Task: among 13 crystals that contain silicon, find one with a Fermi velocity of 3.4 ×10⁵ m/s ± 0.1 ×10⁵ m/s. Candidates are calculated one by one with rSCAN in VASP 6.6.1. The crystal structures had been relaxed beforehand with r2SCAN. Candidates and their mean atomic masses, known in advance:

```
candidate        mean atomic mass (u)
TaNbSi2 (P-6m2)                    83
ZrSi (Cmcm)                        60
WSiC2 (P-4m2)                      59
NbSi (Cmcm)                        60
TiSi (Cmcm)                        38
TaNbSi2 (R-3m)                     83
NbSiC2 (P-4m2)                     36
MoSiC (I4mm)                       45
TaSiC2 (P-4m2)                     58
MoSiC2 (P-4m2)                     37
SnGeSiC (Pmm2)                     58
TiCrSiC (R3m)                      35
HfWSiC (R3m)                      101
```

Among crystals that contain silicon, earlier results indicate that a higher mean atomic mass mostly goes with a higher Fermi velocity. The choice of candidates was guided by this. For MoSiC2, taken first, the Fermi velocity is found to be 3.8 ×10⁵ m/s. Too high. Next is TiCrSiC, whose mean atomic mass is lower (35 u). Result: 2.4 ×10⁵ m/s. This is too low, so a crystal with a higher mean atomic mass is taken next: NbSiC2, with 36 u. It gives 3.4 ×10⁵ m/s. This matches the target within the tolerance, and the search ends with this crystal.